Calculations with PBE+D3(BJ) in GPAW, one candidate at a time, look for a density of 6.565 g/cm³ within 0.080 g/cm³ among 14 crystals that contain molybdenum. The candidates with their known mean atomic mass:

| candidate | mean atomic mass (u) |
|---|---|
| VMoSeS3 (P3m1) | 54 |
| Mo2SeS3 (Cm) | 61 |
| MoTeS (P6_3mc) | 85 |
| WMo3S8 (Pmm2) | 61 |
| TiMo3Se3S5 (P3m1) | 61 |
| Nb2Mo2SeS7 (P3m1) | 57 |
| NbWMo2Se8 (P-6m2) | 92 |
| ZrMoPCl (Pmm2) | 63 |
| WMoS4 (Pmma) | 68 |
| VW2MoS8 (Pmm2) | 64 |
| VMoTe3S (P3m1) | 94 |
| VMoSe4 (P-6m2) | 77 |
| Mo4Se7S (P3m1) | 81 |
| Ti2NbMoS8 (P-6m2) | 45 |

The search is guided by earlier results for crystals that contain molybdenum: where the mean atomic mass is higher, the density is mostly higher as well. Candidate 1 is VMoTe3S, with a density of 7.072 g/cm³. The result is too high, which points to a lower mean atomic mass. The next candidate is therefore MoTeS, with a mean atomic mass of 85 u, and it gives 7.014 g/cm³. The value is above the target, so the next candidate has a lower mean atomic mass. This is VMoSe4 (77 u), which gives 6.573 g/cm³. This crystal is the one looked for, and the search ends here.